PBEsol calculations in VASP locate the strain along [001] under uniaxial stress that gives Tl3SeO4F (I4/mcm) a volume per atom of 18.272 Å³, within 0.007 Å³. We can run calculations only at -1.2, 0, +1.2 and +2.4 %.

The first run, at 0 %, gives 18.308 Å³.
The current result is too high, and stretching a crystal usually gives it more volume. The search therefore tries -1.2 % next and obtains 18.270 Å³.
That meets the target of 18.272 Å³ within the tolerance, and the search stops.